Among 12 crystals of space group Cmmm, the aim is one with a mean nearest-neighbour distance of 2.648 Å, give or take 0.040 Å. The mean nearest-neighbour distance is calculated with PBEsol in VASP 6.6.1 for one candidate after another. For every candidate, the mean atomic mass is known in advance, as follows.

| candidate | mean atomic mass (u) |
|---|---|
| Hf2TiNbN4 | 69 |
| Zr2InCoAu | 111 |
| Nb2V2CN3 | 43 |
| CoNiPt2 | 127 |
| Cs2Pb2IBr5 | 121 |
| AgBiF4 | 65 |
| SnPb5Se2S4 | 120 |
| AlAu | 112 |
| Ca4TiRuO8 | 31 |
| AlSi | 28 |
| Ti2Mo2CN | 52 |
| ZrTiO4 | 34 |

Guided by earlier results for crystals of space group Cmmm, the search relies on the finding that those with a higher mean atomic mass mostly show a larger mean nearest-neighbour distance.

To begin, AgBiF4 is calculated. Its mean nearest-neighbour distance is 2.281 Å. Below the target, then. Next in line is Zr2InCoAu, chosen for its higher mean atomic mass of 111 u, and it gives 2.658 Å. This crystal fits, and the search ends here.